**The biaxial strain in the (001) plane at which Ge2Sn4Te3Se3 (P2/m) reaches a target strain normal to the plane**

For Ge2Sn4Te3Se3 (P2/m), we search for the biaxial strain in the (001) plane that gives a strain normal to the plane of -0.85 % within 0.09 %. The calculations use r2SCAN in VASP. Calculations are possible at -1, -0.5, +0.5 and +1 % and at no intermediate or further settings.

The first run, at -0.5 %, gives 0.47 %.

The value so far is too high. Since a crystal that is stretched in a plane usually gets thinner across it, the next run moves to +0.5 %, which gives -0.45 %.

From a linear estimate through the last two runs, the target lies at about +0.93 %. The closest setting we can use is +1 %, which gives -0.90 %.

The result meets the target within the tolerance, and the search stops after three runs.